Which of 9 crystals of space group P4/mmm has a transverse speed of sound of 2.6 km/s, within 0.1 km/s? We calculate the transverse speed of sound one candidate at a time with MACE-MPA-0 in MACE.

The table below lists the mean atomic mass of each candidate, which is already known:

| candidate | mean atomic mass (u) |
|---|---|
| ZrTaGe2 | 104 |
| HfAl2GeO6 | 40 |
| TiCo2W | 87 |
| Co2RhRu | 80 |
| Ba2TaSbO6 | 67 |
| ZrVCN | 42 |
| InAgPt2 | 153 |
| Al2CuAg | 56 |
| Ba2ZrRuO6 | 56 |

Among crystals of space group P4/mmm, a higher mean atomic mass has mostly gone with a lower transverse speed of sound in earlier results, and the search uses this as a guide.

The first result, for TiCo2W, is 2.8 km/s.

The result exceeds the target. We move to a higher mean atomic mass and take ZrTaGe2 (104 u), which yields 2.6 km/s.

That meets the target of 2.6 km/s within the tolerance. The search ends here, after two runs.